Which of 10 point defects in crystals that contain germanium has a substitution energy of −2.9 eV, within 0.1 eV? The substitution energy is calculated for one candidate at a time with PET-OMAD-S in UPET.

The following values of change in volume per atom come from earlier calculations on the candidates.

```json
[
  {"candidate": "SiGe3", "crystal structure": "R3m", "defect": "Sb-doped, cell of 28 atoms", "change in volume (%)": 2.0},
  {"candidate": "Ge3Sn3N8", "crystal structure": "C2", "defect": "Sb-doped, cell of 28 atoms", "change in volume (%)": 1.8},
  {"candidate": "Ga4GeO8", "crystal structure": "C2/m", "defect": "Al-doped, cell of 26 atoms", "change in volume (%)": -1.4},
  {"candidate": "Si5Ge7", "crystal structure": "C2", "defect": "As-doped, cell of 36 atoms", "change in volume (%)": 0.3},
  {"candidate": "Mo3Si5Ge", "crystal structure": "Fmm2", "defect": "Al-doped, cell of 27 atoms", "change in volume (%)": 0.6},
  {"candidate": "Ge6SnC", "crystal structure": "P3m1", "defect": "Sb-doped, cell of 32 atoms", "change in volume (%)": 0.6},
  {"candidate": "YAl2Ge2", "crystal structure": "P-3m1", "defect": "Bi-doped, cell of 30 atoms", "change in volume (%)": 2.9},
  {"candidate": "Ti4Co7Ge6", "crystal structure": "Im-3m", "defect": "Al-doped, cell of 34 atoms", "change in volume (%)": 0.1},
  {"candidate": "Si3Ge2", "crystal structure": "Cm", "defect": "Sb-doped, cell of 30 atoms", "change in volume (%)": 2.1},
  {"candidate": "Si2Ge2SnC", "crystal structure": "P3m1", "defect": "B-doped, cell of 24 atoms", "change in volume (%)": 0.9}
]
```

For point defects in crystals that contain germanium, earlier results suggest that the change in volume per atom and the substitution energy mostly rise together. Candidates with a larger change in volume per atom are therefore expected to have a higher substitution energy. The first run is for Al-doped Ti4Co7Ge6 and gives 0.3 eV. Since the value is too high, the next crystal should have a smaller change in volume per atom. The choice is Al-doped Ga4GeO8, at −1.4 %, and it yields −2.9 eV. That is within the tolerance, so this is the crystal the search was meant to find.